Among 8 crystals that contain palladium, one with a net spin moment per atom of 0.860 μB (tolerance 0.050 μB) is sought. Candidates are calculated one after the other with PBEsol in Quantum ESPRESSO 7.5. Before these calculations, all structures were relaxed with PBE. The following table lists the density of states near the Fermi level of each candidate, taken from earlier calculations.

| candidate | DOS within 0.2 eV of the Fermi level (states/eV per atom) |
|---|---|
| Ni3Pd2 (I4/mmm) | 1.630 |
| MnFeNiPd (Pmmm) | 1.006 |
| NiPdPt2 (Pmmm) | 1.627 |
| Fe2Pd (Fmmm) | 0.864 |
| Ni3Pd (P-6m2) | 2.101 |
| CoNiPd (P-6m2) | 1.282 |
| Fe2Ag3Pd3 (P4mm) | 1.294 |
| TiFe2Pd (P4mm) | 0.807 |

Since earlier results for crystals that contain palladium show that a higher density of states near the Fermi level mostly goes with a smaller net spin moment per atom, the density of states near the Fermi level serves as a guide in this search.

The first candidate is MnFeNiPd, and its net spin moment per atom comes out as 1.859 μB. This is too high, so a crystal with a higher density of states near the Fermi level is next: NiPdPt2, whose density of states near the Fermi level is 1.627 states/eV per atom. It gives 0.426 μB. Following a straight line through the last two results, the target should lie near a density of states near the Fermi level of 1.439 states/eV per atom. The closest remaining candidate, Fe2Ag3Pd3 at 1.294 states/eV per atom, gives 0.957 μB. The search was stopped after three runs. Its rule, together with the values obtained, points to a density of states near the Fermi level somewhere between 1.294 states/eV per atom and 1.627 states/eV per atom, and no untried candidate lies there. The closest result was the one for Fe2Ag3Pd3, which gave 0.957 μB.